**Search over pressure for a target elastic constant C33 in Ru (hcp)**

This search looks for the pressure that brings the elastic constant C33 of Ru (hcp) to 635.39 GPa within 2.00 GPa. All runs use PET-OMAD-S in UPET. The available settings were limited to 0, 1.5, 3 and 4.5 GPa.

Starting at 1.5 GPa, the calculation gives 647.69 GPa.

A second run at 4.5 GPa is needed, because the value is too high and one point alone does not show the direction. It gives 670.54 GPa.

Drawing a straight line through the last two results puts the target at about −0.1 GPa. Of the available settings, 0 GPa is nearest, and it gives 635.86 GPa.

Here the target of 635.39 GPa is met within the tolerance, after three runs in total.